### Screening crystals of space group Pm by band gap

We have been working through 11 crystals of space group Pm to find one with a band gap of 2.761 eV, within 0.200 eV, by calculating the band gap of each candidate in turn with HSE06 in the unnamed code. We took the crystal structures as relaxed earlier with PBEsol. The following table lists the candidates together with their mean atomic mass, known in advance.

```
candidate	mean atomic mass (u)
Al2Ga4SbN5	44
ZrHfSi4N8	35
In6Sb3As2P	103
Hf3Nb2Cr3N8	62
Al2Ga4SbAs5	69
Sc3Al5N8	24
Ta3NbO10	57
Al2Ga4SbP5	51
GdY3Sc4O12	40
Nb3Al3N8	34
ScIn3N4	56
```

Within crystals of space group Pm, earlier results show the mean atomic mass and the band gap moving in opposite directions for the most part, with a higher mean atomic mass mostly meaning a smaller band gap, and this informed the order of the search. The first candidate was Hf3Nb2Cr3N8, whose band gap came out as 0.000 eV. The result was too low. We therefore chose a candidate with a lower mean atomic mass, Nb3Al3N8 with 34 u, and obtained 1.940 eV. Since the value lay below the target, the next candidate was Sc3Al5N8, which has a lower mean atomic mass of 24 u, and its calculation returned 4.579 eV. After three runs, the search closes without finding the crystal it was looking for. The rule behind the search, applied to the results so far, calls for a mean atomic mass between 24 u and 34 u, but no candidate that remains untried lies within those bounds. Of the crystals computed, Nb3Al3N8 came closest, with 1.940 eV.